# Identification of a crystal with a given effective hole mass among crystals that contain magnesium

Calculations with r2SCAN in Quantum ESPRESSO are made, one candidate after another, to find which of 12 crystals that contain magnesium reaches an effective hole mass of 0.518 mₑ within 0.020 mₑ. Structural relaxation preceded these calculations and was carried out with PBEsol.

Listed below is the band gap of each candidate, as found in earlier calculations.

| candidate | band gap (eV) |
|---|---|
| BaMg2P2 (P-3m1) | 1.50 |
| Mg3P2 (P-3m1) | 1.62 |
| MgCd2S3 (P3m1) | 1.97 |
| MgZn2Cd3S6 (P3m1) | 1.88 |
| MgHg3S4 (Pm) | 0.50 |
| MgBeHgS3 (P3m1) | 1.62 |
| MgZnHgS3 (P3m1) | 1.21 |
| La2MgTiO6 (P4/mmm) | 2.36 |
| MgO (rock salt) | 5.49 |
| MgCdHgS3 (P3m1) | 1.02 |
| MgS (rock salt) | 3.55 |
| MgAl2C2 (P-3m1) | 2.07 |

Within crystals that contain magnesium, earlier calculations show that a larger effective hole mass mostly accompanies a larger band gap. Candidates are chosen with this in mind. Mg3P2 is calculated first and gives 0.334 mₑ. The value lies below the target. The search therefore turns to La2MgTiO6, whose band gap of 2.36 eV is larger, and obtains 1.013 mₑ. The last two results, joined by a straight line, suggest a band gap of about 1.82 eV. Among the candidates not yet calculated, MgZn2Cd3S6 (1.88 eV) is closest. It gives 0.517 mₑ. The search thus ends with this crystal, whose value matches the target of 0.518 mₑ within the tolerance.